**Which of the crystals of space group Pmm2 that contain molybdenum has the wanted Young's modulus?**

The question is which of 12 crystals of space group Pmm2 that contain molybdenum has a Young's modulus of 294.6 GPa, within 10.0 GPa. It is answered by calculating the Young's modulus of the candidates one by one, with PBEsol in VASP 6.6.1. For each candidate, the formation energy has been calculated before. The values are as follows.

\begin{tabular}{lr}
\hline
candidate & formation energy (eV/atom) \\
\hline
TiMoN2 & -1.2934 \\
Ta2WMoC4 & -0.2305 \\
NiRuWMo & 0.0361 \\
AgPtMo2 & 0.0817 \\
PtRhMo2 & -0.3102 \\
NiPtMo2 & -0.1856 \\
WMoN2 & -0.4253 \\
CuPtMo2 & -0.0724 \\
HfTi2MoN4 & -1.5412 \\
CrMoN2 & -0.6070 \\
VMoN2 & -0.9940 \\
NbMoN2 & -0.9732 \\
\hline
\end{tabular}

For crystals of space group Pmm2 that contain molybdenum, the formation energy and the Young's modulus have mostly moved in opposite directions in earlier results: a higher formation energy went with a lower Young's modulus. The next candidate is chosen on this basis.

First, HfTi2MoN4 is calculated, and a value of 418.6 GPa is found.

The result lies above the target. For this reason VMoN2 is taken next, as its formation energy is higher (-0.9940 eV/atom). A value of 595.1 GPa is obtained.

The rule of thumb does not hold for VMoN2: its result has moved away from the target. Other factors besides formation energy must play a part, and the search is continued. A higher formation energy should bring the value down, so AgPtMo2 is chosen, with 0.0817 eV/atom. Its result is 264.3 GPa.

By a linear estimate through the last two points, a formation energy of about -0.0168 eV/atom would be needed. Of the candidates not yet calculated, NiRuWMo comes nearest, at 0.0361 eV/atom, and its result is 293.4 GPa.

This crystal is therefore the one that was looked for, and the search is complete.